The question addressed by these PBE calculations in VASP is at which biaxial strain in the (0001) plane the density of CaZnCdS3 (P3m1) equals 3.430 g/cm³, within a tolerance of 0.008 g/cm³. Runs can be performed at -2, -1, 0, +1 and +2 %, and at no settings in between.

Starting from 0 %, the first result is 3.387 g/cm³. At this point the result is too low. It is known that stretching a crystal usually lowers its density. This points the search toward -1 %, where the value is 3.430 g/cm³. The value is close enough to the target, and the search ends after two runs.